## Selection of a crystal by elastic constant C11 from crystals of three elements

Target: an elastic constant C11 of 345.6 GPa, within 10.0 GPa, among 13 crystals of three elements. Each candidate is calculated in turn with MACE-MPA-0 in MACE. Earlier calculations provide the mean nearest-neighbour distances below for the candidates.

| candidate | structure | mean nearest-neighbour distance (Å) |
|---|---|---|
| Zr3HfO8 | R-3m | 2.2130 |
| Si6SnPb | R3m | 2.4615 |
| HfNiSi2 | P4/mmm | 2.6754 |
| CuPdSn2 | P3m1 | 2.6779 |
| Ga6AgPd | P4/mmm | 2.6182 |
| NbAl5Ni4 | P4/mmm | 2.5280 |
| Ta3Mn3Sn2 | P-6m2 | 2.8108 |
| Rb2SeBr6 | Fm-3m | 2.8884 |
| ZnCo2Sn | P4/mmm | 2.5876 |
| TaW2N3 | P-62c | 2.1827 |
| GdScO3 | P-3m1 | 2.2315 |
| Cu3Ag3Sn2 | R3m | 2.7444 |
| WSiC2 | R3m | 1.9224 |

Among crystals of three elements, a larger mean nearest-neighbour distance has mostly gone with a lower elastic constant C11 in earlier results. The search uses this as a guide.

1. The first candidate is ZnCo2Sn, with an elastic constant C11 of 196.1 GPa.
2. The value is below the target. A candidate with a smaller mean nearest-neighbour distance, GdScO3 at 2.2315 Å, gives 237.7 GPa.
3. Since the value falls short of the target, TaW2N3 follows, with a smaller mean nearest-neighbour distance (2.1827 Å) and a result of 688.2 GPa.
4. To lower the result, Zr3HfO8 is chosen for its larger mean nearest-neighbour distance of 2.2130 Å. It gives 347.7 GPa.

This is within tolerance of the target, 345.6 GPa, so this crystal is the one sought. The search took four runs.